Using GPAW 26.7.0 with PBEsol, several runs were made to find the shear strain between [1-100] and [0001] at which Al2BAs3 (P3m1) has an isotopically pure lattice thermal conductivity at 300 K of 29.0 W/(m K), allowing a difference of 0.1 W/(m K). Calculations can only be carried out at the following settings: 0, +1.2, +2.4 and +3.6 %.

A first run is made at 0 %, and it gives 29.6 W/(m K). Since the first result was too high and it came from the setting at the very end of the range, the search had to move in the only direction left. This led to +2.4 %, which gave 28.6 W/(m K). Following a straight line through the last two points, the target should be reached at about +1.4 %. At +1.2 %, the closest setting available, the result is 29.0 W/(m K). This meets the target of 29.0 W/(m K) within the tolerance, and the search ends.